For W3MoS8 (Imm2), the question is which biaxial strain in the (001) plane brings the density to 7.10 g/cm³, within 0.02 g/cm³. This is answered by calculations with MACE-MPA-0+D3(BJ) in MACE. Runs are limited to -1.6, -0.8, 0, +0.8 and +1.6 %, and no intermediate settings are available.

We begin at +0.8 %, which gives 6.87 g/cm³.

So far the value is too low. It is known that stretching a crystal usually lowers its density. The search therefore moves to 0 %, which gives 6.97 g/cm³.

A straight line through the last two runs reaches the target at about -1.04 %. The nearest available setting is -0.8 %, which gives 7.06 g/cm³.

The change was in the right direction but too small, so we move further to -1.6 % and obtain 7.16 g/cm³.

The settings -1.6 % and -0.8 % are neighbours, and their results bracket the target of 7.10 g/cm³. Neither result is within the tolerance, so no setting satisfies the search. The best available is -0.8 %, which gives 7.06 g/cm³, while a linear estimate places the target at about -1.12 %.